Finding the thickness of a film with (11-20) faces that gives GaAlN2 (P3m1) a chosen mean nearest-neighbour distance

This section finds the thickness of a film with (11-20) faces at which GaAlN2 (P3m1) has a mean nearest-neighbour distance of 1.8723 Å, within 0.0010 Å. The runs use PBE in Quantum ESPRESSO 7.5. The calculations cover only the settings 4.8, 6.3, 7.9 and 9.5 Å.

Starting at 9.5 Å, the value is 1.8758 Å. Too high a result at the end of the range leaves only one direction open. The first run gave such a result. The next run therefore uses 6.3 Å. It yields 1.8534 Å. The target lies between the results at 6.3 Å and 9.5 Å. So the next run is at 7.9 Å, between the two. It gives 1.8717 Å. The result is close enough to the target. The search took three runs.

Every run described so far appears in the table below, in the order in which it was done.

```
thickness (Å)	mean nearest-neighbour distance (Å)
9.5	1.8758
6.3	1.8534
7.9	1.8717
```